### A search over the pressure for a target mean nearest-neighbour distance of TiSn3Se2S6 (C2)

I ask at which pressure the mean nearest-neighbour distance of TiSn3Se2S6 (C2) reaches 2.5357 Å, within 0.0005 Å, and answer this with PET-OMat-S calculations in UPET. Calculations were feasible at 0, 0.5, 1 and 1.5 GPa and at no other setting.

I begin at 1.5 GPa, where I find 2.5289 Å.

At this point my result was too low. It is known that pressure usually brings the atoms closer together, so the next setting I chose was 0.5 GPa, and it yielded 2.5359 Å. This is close enough to 2.5357 Å to meet the tolerance, and I stopped there.